# Finding the biaxial strain in the (001) plane at which FeS2 (Pnnm) reaches a given minimum optical phonon frequency

The minimum optical phonon frequency of FeS2 (Pnnm) depends on the biaxial strain in the (001) plane. We seek the setting that gives 212 cm⁻¹, within 1 cm⁻¹, using calculations with PBE in CP2K. Calculations are available only at the following settings: -2, -1, 0, +1 and +2 %.

The calculation at -1 %, our starting point, gives 219 cm⁻¹. This is too high. With a single run the direction is not yet known, so a second run is made at +1 %. It gives 214 cm⁻¹.

From a linear estimate based on the last two runs, the target should be reached at about +1.8 %. The run at +2 %, the nearest possible setting, gives 211 cm⁻¹. This lies within the tolerance of the target, and the search ends here after three runs.